This study identifies, by calculation, the pressure required for the density of SrZrO3 (cubic perovskite) to equal 5.527 g/cm³ within 0.010 g/cm³. All runs use LDA as implemented in VASP. The settings considered here are limited to 0, 2.5, 5 and 7.5 GPa.

A first run is performed at 0 GPa and gives 5.453 g/cm³. The result to date is too low. It is established that pressure raises the density, so the search continues with 2.5 GPa, for which a value of 5.529 g/cm³ is obtained.

This value meets the target within the tolerance, and no further calculations are required. The interpolated setting for exactly 5.527 g/cm³ is approximately 2.43 GPa.